At what strain along [001] under uniaxial stress does the transverse strain of ZrTiMo2Si4 (Pmm2) come to −0.273 %, within 0.060 %? To find out, calculations were run with PBE in Quantum ESPRESSO. Calculations are available only at the settings -2, -1, +1 and +2 %.

The initial run is made at +2 % and gives −0.533 %. At this stage the value was too low. It is known that a crystal that is stretched in one direction usually shrinks across it. The search therefore turned to −1 %, and the result was 0.283 %. A straight line through the last two runs reaches the target at about +1.0 %. The nearest available setting is +1 %, which gives −0.260 %. Since this value is within the tolerance of the target value, no further runs are needed.